**Searching among crystals that contain yttrium for a crystal with a chosen formation energy**

The search covers 12 crystals that contain yttrium and looks for a formation energy of −1.8437 eV/atom, allowing 0.1000 eV/atom. Candidates are calculated singly with PBEsol, using ABINIT. Each candidate's mean nearest-neighbour distance has been calculated before, and the table below summarizes these results.

| candidate | structure | mean nearest-neighbour distance (Å) |
|---|---|---|
| Y6Al2O | Fm-3m | 2.5586 |
| YAlN2 | P3m1 | 1.9784 |
| Sr2YTaF12 | C222 | 2.1083 |
| Y2In3N5 | Immm | 2.3427 |
| YPd2Si2 | I4/mmm | 2.5253 |
| YAl2GaO6 | R32 | 1.8966 |
| YGaP2 | P-4m2 | 2.4762 |
| YNbSi4 | I4/mmm | 2.6316 |
| NaYO2 | P6_3/mmc | 2.1605 |
| Ca2YTaF12 | C222 | 2.0820 |
| YN | zinc blende | 2.2631 |
| YIn5N6 | P-3m1 | 2.3427 |

Earlier results for crystals that contain yttrium indicate that a larger mean nearest-neighbour distance mostly goes with a higher formation energy, and the workflow uses this to choose among the candidates.

For NaYO2, the first crystal calculated, the formation energy is −2.6627 eV/atom. This is too low, so the next candidate should have a larger mean nearest-neighbour distance. The choice is Y2In3N5, whose mean nearest-neighbour distance is 2.3427 Å, and it gives −0.6560 eV/atom. Drawing a straight line through the two most recent results places the target near a mean nearest-neighbour distance of 2.2349 Å. The nearest remaining crystal is YN, at 2.2631 Å, which yields −1.5810 eV/atom. The search ends here without a match. Taken together, the results so far and the rule that guided the search place the wanted crystal at a mean nearest-neighbour distance between 2.1605 Å and 2.2631 Å, yet none of the untried candidates falls in that range. The closest result came from YN, at −1.5810 eV/atom.